Target: a volume per atom of 13.0 Å³ for KHf2AsO6 (Amm2), tolerance 0.1 Å³. Variable: pressure. Calculations: r2SCAN in VASP. Calculations can be carried out for 0, 3, 6 and 9 GPa only, and at no other setting.

Run 1 at 0 GPa: 13.7 Å³. The current value is too high. Since pressure lowers the volume per atom, the next run uses 6 GPa. It gives 13.3 Å³. From a straight line through the two latest results, the target falls at roughly 10.5 GPa. The closest available setting is 9 GPa. It yields 13.0 Å³. The target of 13.0 Å³ is met within tolerance, and the search stops here.